To identify which of 9 crystals that contain scandium reaches a longitudinal speed of sound of 4.85 km/s within 0.10 km/s, the longitudinal speed of sound is calculated candidate by candidate with MACE-MPA-0 as implemented in MACE. Earlier calculations provide the volume per atom for each candidate, as summarized below.

| candidate | structure | volume per atom (Å³) |
|---|---|---|
| ScInO3 | R32 | 12.6 |
| ScGaO3 | R-3c | 12.0 |
| Mg2Sc6N | Fm-3m | 21.5 |
| LaLuSc2Al4O12 | C2/m | 11.4 |
| Sc5FeSb3 | P6_3/mcm | 21.5 |
| Lu2ScAlO6 | P4/mmm | 11.2 |
| GdScSi4 | I-4m2 | 18.0 |
| Y2ScAlO6 | P4/mmm | 11.6 |
| ScInO3 | Cc | 12.2 |

Earlier results indicate that, within crystals that contain scandium, the longitudinal speed of sound mostly falls as the volume per atom rises: those with a larger volume per atom have a lower longitudinal speed of sound. The search was directed on this basis. The first candidate is Sc5FeSb3, for which a longitudinal speed of sound of 4.46 km/s is obtained. The result lies below the target. Accordingly, GdScSi4, whose volume per atom of 18.0 Å³ is smaller, is calculated next and gives 4.87 km/s. This crystal meets the target within the tolerance and is thus the one being looked for.